The question is at which biaxial strain in the (0001) plane the mean nearest-neighbour distance of MgZnO2 (R3m) reaches 2.0004 Å, within 0.0008 Å. I answer it with PBE+D3 calculations in CP2K 2026.2. My calculations are restricted to the settings -0.8, 0, +0.8 and +1.6 %, so I cannot evaluate any value in between.

Run 1 is at 0 %. It gives 1.9932 Å. The last run left the value too low. Given that stretching a crystal usually moves its atoms apart, the next setting should be +0.8 %. With it I get 2.0001 Å. This is within the tolerance, so I stop here.